## Searching among crystals that contain tantalum for a given density

The task was to find which of 13 crystals that contain tantalum had a density of 7.7 g/cm³, within 0.1 g/cm³. The density was calculated with SevenNet-l3i5+D3(BJ) in SevenNet for one candidate at a time. The table below gives the mean atomic mass of every candidate, which was known before the search.

```
candidate     structure  mean atomic mass (u)
TaBi2AsO8          P2/c                 66.82
Ta2O5              Cmmm                 63.13
TaNbBi2O8          P2/c                 68.32
Y6TaNbO14          C2/m                 46.88
Sr5Ta2Nb2O15      P-3m1                 51.07
TaNbO5             Pmm2                 50.55
TaVBi2O8           P2/c                 64.82
Ta3NbN4O4            Cm                 62.98
LaScTa2O8           I-4                 56.15
LaTaSiGeO8        I-4m2                 45.71
LaScTa2O8            P2                 56.15
Ba2TaAlO6        P4/mmm                 57.86
YTaO4              P2/c                 55.64
```

Among crystals that contain tantalum, a higher mean atomic mass had mostly come with a higher density in earlier results, so this trend was followed when picking candidates.

The first calculation was for Ba2TaAlO6, and the result was 7.4 g/cm³.

Since the result was below the target, I moved to a higher mean atomic mass and took Ta3NbN4O4 (62.98 u). This gave 7.7 g/cm³.

This crystal was therefore the one sought, found after two runs.